Calculations with MACE-MPA-0+D3(BJ) in MACE were used to determine the pressure for which ZnCd5O6 (P-3m1) reaches a mean nearest-neighbour distance of 2.2893 Å, within 0.0040 Å. The available runs are restricted to 0, 5, 10 and 20 GPa, and intermediate settings were not computed.

Starting at 0 GPa, we obtain 2.3171 Å. The value so far is too high, and since pressure usually brings the atoms closer together, the next run moved to 5 GPa, which gave 2.2913 Å. The target is reached at 5 GPa, with a value of 2.2913 Å, after two runs.